The task was to find which of 9 crystals of three elements had a longitudinal speed of sound of 3.837 km/s, within 0.100 km/s. The longitudinal speed of sound was calculated with SevenNet-0 in SevenNet for one candidate at a time.

For all candidates, the mean atomic mass was already available, as shown in the table.

<table>
<tr><th>candidate</th><th>structure</th><th>mean atomic mass (u)</th></tr>
<tr><td>Ca3MgSe4</td><td>Pm-3m</td><td>57.6</td></tr>
<tr><td>ZrTaSe2</td><td>P-6m2</td><td>107.5</td></tr>
<tr><td>W3Mo2Si10</td><td>C2/m</td><td>68.3</td></tr>
<tr><td>CaGeO3</td><td>cubic perovskite</td><td>32.1</td></tr>
<tr><td>Pb2SeS</td><td>R-3m</td><td>131.4</td></tr>
<tr><td>ZnGe2O5</td><td>P-1</td><td>36.3</td></tr>
<tr><td>MnFe4W</td><td>P6_3mc</td><td>77.0</td></tr>
<tr><td>AuPd5Sn2</td><td>Amm2</td><td>120.8</td></tr>
<tr><td>InAg2Ge</td><td>P4/mmm</td><td>100.8</td></tr>
</table>

Among crystals of three elements, a higher mean atomic mass had mostly come with a lower longitudinal speed of sound in earlier results, so this trend was followed when picking candidates. First, W3Mo2Si10 was calculated, giving a longitudinal speed of sound of 5.962 km/s. Since the result was above the target, I moved to a higher mean atomic mass and took AuPd5Sn2 (120.8 u). This gave 3.630 km/s. A linear estimate based on the last two results gave a mean atomic mass of about 116.1 u. The closest remaining candidate, ZrTaSe2 at 107.5 u, gave 3.865 km/s. Since this was close enough to 3.837 km/s, this crystal was the one looked for and the search ended after three runs.